Using the thickness of a film with (110) faces to bring the minimum direct gap of GaSb (zinc blende) to a wanted value

Using SIESTA and LDA, we search for the thickness of a film with (110) faces at which GaSb (zinc blende) reaches a minimum direct gap of 1.4 eV within 0.1 eV. These values were computed on structures relaxed beforehand with PBEsol. Calculations are available only at the following settings: 4.3, 8.6, 13 and 17.3 Å.

We begin at 17.3 Å and obtain 0.5 eV. Our first choice was an extreme setting, and it produced a value that is too low. Only one side of the range is left to search. Running 8.6 Å gives 1.0 eV. Still short of the target, so we continue to 4.3 Å, which gives 1.4 eV. Here the result meets the target within the tolerance, and the search is complete after three runs.